### Share of Sr replaced by Pb needed for Sr3MgNb2O9 (P-3m1) to reach a target lattice parameter c

For Sr3MgNb2O9 (P-3m1), the share of Sr replaced by Pb was sought at which the lattice parameter c equalled 7.047 Å to within 0.003 Å. All runs used MACE-MPA-0 in MACE. The calculations could be set up at 0, 33.3, 66.7 and 100 % and at no other settings.

The starting point was 100 %. The result was 7.096 Å. The initial setting was at one end of the range, and the result was too high. All remaining candidates lay on one side of it. The next run used 33.3 % and gave 7.055 Å. The result moved toward the target without reaching it. The search continued to 0 %, which gave 7.045 Å. That value lay within the tolerance, and the search was closed.